The task is to find the biaxial strain in its plane at which the maximum zone-centre phonon frequency without LO shift of SnPbO2 (single layer) reaches 449 cm⁻¹, within 2 cm⁻¹. Calculations with PBE in CP2K 2026.2 answer it. Only 0, +1, +2 and +4 % can be used. Other settings are not available for runs.

The search starts at 0 %. The result is 468 cm⁻¹. Run one sat at the edge of the available settings. It came out too high. The remaining candidates all lie on one side. Next is +1 %. Its value is 459 cm⁻¹.

The last two runs suggest, on a straight line, a setting of about +2.1 %. The nearest available one is +2 %. At +2 %, the value is 449 cm⁻¹. That is close enough to 449 cm⁻¹. No further runs are needed.